### Searching crystals that contain germanium for a given volume per atom

Which of these 10 crystals that contain germanium has a volume per atom of 13.585 Å³, within 0.400 Å³? We find out by calculating one candidate after another with r2SCAN in the unnamed code. The table lists the known mean atomic mass of each candidate.

| candidate | structure | mean atomic mass (u) |
|---|---|---|
| Si4GeC3 | P3m1 | 28 |
| Pd5Si3Ge2 | C2/m | 76 |
| Si4GeC5 | R3m | 25 |
| Zn3Si2GeP6 | C2 | 43 |
| TiNbSiGe | Cm | 60 |
| Ti2Ge | P-62m | 56 |
| Ta4GeC3 | P-43m | 104 |
| CdGe2SnP4 | I-4 | 63 |
| CdGeSe2 | P4/mmm | 86 |
| NiSiGe | P4/mmm | 53 |

The choice is guided by earlier results for crystals that contain germanium, in which a higher mean atomic mass mostly meant a larger volume per atom.

CdGe2SnP4 first. Its volume per atom is 23.029 Å³. Too high. So next a crystal with a lower mean atomic mass: Si4GeC3, whose mean atomic mass is 28 u. It gives 13.380 Å³. That fits, so the search stops with this crystal after two runs.